### Screening single layers that contain bromine for one particular ionisation energy

The task is to find, among 9 single layers that contain bromine, one with an ionisation energy of 7.2 eV, give or take 0.1 eV. Each candidate is calculated in turn with r2SCAN in the unnamed code.

Each candidate's band gap is already known from past calculations. The table gathers them in one place.

```
candidate  band gap (eV)
NiBr2              1.850
Ge2BrN             1.112
PbBr2              3.175
Cr2BrClO2          1.532
MgHgBr4            2.497
MgCdBr4            4.102
MoTe4Br            1.273
Pb2BrN             1.275
CoBr2              1.532
```

Past calculations on single layers that contain bromine point to a trend. A larger band gap mostly comes with a higher ionisation energy. This guides the choice of candidates. Starting with MgCdBr4, we get 7.6 eV. That is too high, so the next candidate should have a smaller band gap. The choice is MgHgBr4, whose band gap is 2.497 eV. It gives 7.3 eV. This crystal matches 7.2 eV closely enough. The search is over.